This search identifies, among 12 films that contain gallium, a crystal whose ionisation energy equals 4.44 eV within 0.06 eV, calculating one candidate at a time (PBE+D3(BJ), GPAW 26.7.0). The calculations use structures previously relaxed with PBEsol.

Each candidate's band gap, taken from earlier calculations, is listed in the table.

```json
[
  {"candidate": "Ga3InAs2P2(010)", "crystal structure": "Cm", "film": "10.0 Å", "band gap (eV)": 0.896},
  {"candidate": "Ga3SbAsP(11-20)", "crystal structure": "P3m1", "film": "4.1 Å", "band gap (eV)": 1.573},
  {"candidate": "AlGa2Sb3(100)", "crystal structure": "Imm2", "film": "8.7 Å", "band gap (eV)": 0.643},
  {"candidate": "AlGaSbP(11-20)", "crystal structure": "P3m1", "film": "8.2 Å", "band gap (eV)": 1.234},
  {"candidate": "GaCuSe2(110)", "crystal structure": "I-42d", "film": "7.9 Å", "band gap (eV)": 1.163},
  {"candidate": "Ga2O3(100)", "crystal structure": "C2/m", "film": "6.0 Å", "band gap (eV)": 2.237},
  {"candidate": "GaAgTeSe(11-20)", "crystal structure": "P3m1", "film": "7.7 Å", "band gap (eV)": 1.095},
  {"candidate": "AlGaInP3(11-20)", "crystal structure": "P3m1", "film": "7.9 Å", "band gap (eV)": 1.357},
  {"candidate": "LiGaS2(10-10)", "crystal structure": "P-3m1", "film": "18.3 Å", "band gap (eV)": 1.435},
  {"candidate": "AlGa4InAs2P4(010)", "crystal structure": "Cm", "film": "17.8 Å", "band gap (eV)": 0.823},
  {"candidate": "GaSb(10-10)", "crystal structure": "wurtzite", "film": "11.2 Å", "band gap (eV)": 0.441},
  {"candidate": "GaInP2(11-20)", "crystal structure": "R3m", "film": "8.0 Å", "band gap (eV)": 1.378}
]
```

The choice is guided by earlier results for films that contain gallium: those with a larger band gap mostly have a higher ionisation energy.

For Ga3SbAsP(11-20), the first candidate, the ionisation energy is 5.04 eV. The value is too high. GaCuSe2(110), with a smaller band gap (1.163 eV), gives 5.11 eV. The result of GaCuSe2(110) moved away from the target, against the rule of thumb, so the band gap is not all that counts. The search continues. To lower the result, the next candidate has a smaller band gap: AlGa2Sb3(100) at 0.643 eV, yielding 4.63 eV. To lower the result, the next candidate has a smaller band gap: GaSb(10-10) at 0.441 eV, yielding 4.45 eV. This crystal fulfils the requirement, and the search is complete after four runs.